MgZnO2 (Pmn2_1): setting the electron affinity by varying the thickness of a film with (100) faces

The aim is to find the thickness of a film with (100) faces that brings the electron affinity of MgZnO2 (Pmn2_1) to 2.869 eV, with a tolerance of 0.010 eV. Runs were done with PBE0@PBE in GPAW 26.7.0. Geometries were taken from a previous relaxation with PBE. Runs can only be performed at the following settings: 5, 6.6, 8.3 and 9.9 Å.

The first run, at 8.3 Å, gives 3.025 eV. As the result is too high and the direction is not yet clear from one point, 5 Å was tried as well. This gives 2.862 eV. This falls within the tolerance, so the search is complete after two runs.